At which shear strain between [110] and [001] does the mean nearest-neighbour distance of KNbO3 (P4mm) reach 2.0848 Å, within 0.0010 Å? I answer this with LDA calculations in SIESTA. Runs were possible only at 0, +1.8, +3.6 and +5.4 %, so the answer is limited to these settings.

At 0 %, the first result is 2.1049 Å.

At the extreme setting used first, the computed value is too high. The remaining settings lie on a single side, and +3.6 % is taken next. It gives 2.0847 Å.

It meets the target of 2.0848 Å within the tolerance, so I made no further runs.